### Screening crystals that contain manganese for a set density

Here we ask which of 12 crystals that contain manganese comes within 0.3 g/cm³ of a density of 3.3 g/cm³. Calculations with PBEsol in the unnamed plane-wave code are run for one candidate after another. For every candidate, the mean atomic mass is known in advance and listed below.

```
candidate   structure  mean atomic mass (u)
MnFe2Pd8Pt       Pmm2                 101.1
MnWO4            P2/c                  50.5
Mn5FeSn2         Amm2                  71.0
MnZnF6          Fm-3m                  29.3
MnFe2Ni8Pt       Pmm2                  69.3
MnPtTeSe         Pmma                 114.1
ZrMnIrSi        F-43m                  91.6
MnFe2Si       Heusler                  48.7
MnCrB2          I-4m2                  32.1
MnCd3S4          Pmm2                  65.1
KNaMnCl6         P312                  36.6
MnB              Pnma                  32.9
```

Earlier results for crystals that contain manganese show that those with a higher mean atomic mass mostly have a higher density as well. We use this to guide the choice among the candidates. The first candidate is ZrMnIrSi, and its density comes out at 10.8 g/cm³. The result is above the target. We therefore move to a lower mean atomic mass and try MnZnF6 (29.3 u), which gives 3.5 g/cm³. This is the crystal we were looking for.